# A worked example: screening crystals of four elements by formation energy

The task is to pick, from 15 crystals of four elements, a crystal whose formation energy is −0.48 eV/atom, give or take 0.10 eV/atom. Each candidate is calculated in turn with vdW-DF-C09, using SIESTA 5.4.2. The following table gives one value per candidate: its mean nearest-neighbour distance, as found in earlier calculations.

```
candidate    structure  mean nearest-neighbour distance (Å)
Ga2Cu2SeS3          C2                                2.303
Si3Ge2Sn2C3       P3m1                                2.140
Pd3Pt2IrGe3         Pm                                2.505
HfTiPb2O6         P4mm                                2.095
Ga2In4Sb5N        P3m1                                2.590
AlGa3As2P2          Cm                                2.404
Y2ScAlO6           R-3                                1.987
KLaNb2O6         I-42m                                2.147
MgZn2SeS2         P3m1                                2.395
Ga2In4Sb5P        P3m1                                2.686
Mg2HfTiO6        Fm-3m                                2.098
Ba2BiSbO6          R-3                                2.202
ScGe2SbTe5        P3m1                                2.935
Ga2In4Sb5As       P3m1                                2.710
ZrHf2Se2S4        C2/m                                2.562
```

When we choose among the candidates, a pattern from earlier results helps. In crystals of four elements, those with a larger mean nearest-neighbour distance mostly also have a higher formation energy.

The first candidate is Ga2In4Sb5N. Its formation energy comes out as 0.06 eV/atom. The result is above the target. Moving to a smaller mean nearest-neighbour distance leads to Pd3Pt2IrGe3, whose mean nearest-neighbour distance is 2.505 Å. The calculation gives −0.35 eV/atom. A linear estimate from the last two results suggests a mean nearest-neighbour distance of about 2.478 Å. Among the crystals still left, AlGa3As2P2 is nearest, at 2.404 Å. Its result is −0.38 eV/atom. This lies close enough to −0.48 eV/atom, so the search ends with this crystal after three runs.